AlN (rock salt): the minimum direct gap as a function of the biaxial strain in the (001) plane

At which biaxial strain in the (001) plane does the minimum direct gap of AlN (rock salt) reach 5.539 eV, within 0.010 eV? Calculations with PBEsol in VASP 6.6.1 are used to find out. Only the settings -0.5, 0, +0.5 and +1 % can be computed.

Run one is made at -0.5 % and gives 5.702 eV.

A value too high at the extreme setting leaves settings on one side only. Of these, 0 % comes next. Its result is 5.653 eV.

The last two runs, joined by a straight line, meet the target near +1.16 %. Of the available settings, +1 % is closest. It gives 5.425 eV.

A linear estimate from the last two results puts the target near +0.50 %. The closest setting available, +0.5 %, gives 5.540 eV.

With the target at 5.539 eV, the result falls within the tolerance. The search therefore stops.